Tuning the density of Rh (fcc) by biaxial strain in the (001) plane

Exercise: at which biaxial strain in the (001) plane does the density of Rh (fcc) reach 11.949 g/cm³, within 0.006 g/cm³? We answer this with SevenNet-0 calculations in SevenNet 0.13.0. Consider only -0.75, 0, +0.75 and +1.5 %, since runs at any other setting are not possible here.

Start with 0 %. The result is 11.986 g/cm³. The current result is too high. It is known that stretching a crystal usually lowers its density. The search therefore moves to +0.75 %, which gives 11.946 g/cm³. This lies within the tolerance, and the search ends.